Calculations with HSE06@PBE in GPAW are used to identify, among 9 crystals that contain aluminium, a crystal with a minimum direct gap of 6.42 eV, within 0.30 eV. Candidates are taken one at a time. Before these calculations, the structures had been relaxed with PBE.

Known values of the mean atomic mass for all candidates are given in the table.

| candidate | structure | mean atomic mass (u) |
|---|---|---|
| Al5InN6 | R3 | 27.8 |
| AlGa2TlP4 | Pm | 61.8 |
| AlGaBAs3 | P3m1 | 55.4 |
| La2LuAl3O9 | Cmmm | 45.2 |
| Al3Ga2In3N8 | P3m1 | 42.3 |
| AlBO3 | R-3c | 17.2 |
| Al2O3 | R-3c | 20.4 |
| AlB5N6 | P31m | 13.8 |
| Al5GaP5N | Cm | 31.1 |

In selecting candidates, use was made of the observation that crystals that contain aluminium with a higher mean atomic mass mostly have a smaller minimum direct gap, according to earlier results.

Starting with Al5GaP5N, the calculated value is 1.61 eV. Since the result is too low, AlB5N6 is chosen next for its lower mean atomic mass of 13.8 u. Its calculated value is 6.53 eV. This crystal is therefore the one sought.